## Finding the strain along [1-100] under uniaxial stress that gives Si4Ge (R-3m) a chosen volume per atom

We ask at which strain along [1-100] under uniaxial stress the volume per atom of Si4Ge (R-3m) reaches 20.67 Å³, within 0.02 Å³, and answer with Tersoff calculations in LAMMPS. The answer has to come from a fixed set of settings, because runs are possible only at -1.5, -0.75, 0, +0.75 and +1.5 %.

At 0 %, our first run yields 20.52 Å³. So far the result is too low. We know that stretching a crystal usually gives it more volume. This points us to +1.5 %, and the run there gives 20.68 Å³.

That value lies close enough to the target, 20.67 Å³, and we stop after two runs. Between the runs, an interpolation places exactly 20.67 Å³ at about +1.406 %.